Finding the pressure at which SiGeO4 (P6_3) reaches a set change in volume per atom

The task is to find the pressure at which SiGeO4 (P6_3) has a change in volume per atom of -14.2 %, within 0.5 %. The runs use PBE in Quantum ESPRESSO. Results can be obtained for 3, 6, 9 and 12 GPa, and for no other settings.

Run one is made at 3 GPa and gives -6.5 %. Result of the first run: too high, at an extreme setting. That leaves the settings on one side only. Next: 9 GPa, which gives -14.3 %. The search therefore ends here, after two runs, with a result close enough to -14.2 %. An interpolation between the runs puts exactly -14.2 % at about 8.92 GPa.